# Adjusting share of Ga replaced by Al to reach a set lattice parameter a for ZnGa4CdO8 (C2/m)

At which share of Ga replaced by Al does the lattice parameter a of ZnGa4CdO8 (C2/m) come to 10.1690 Å, within 0.0200 Å? This is determined by calculations with PBE in VASP. The search is confined to 0, 25, 50, 75 and 100 %, since runs are possible at these settings only.

At 25 %, the first calculation yields 10.3324 Å.

The value exceeds the target. To establish which way to go, a run at 75 % follows. It gives 10.1748 Å.

This agrees with the target within tolerance, which ends the search.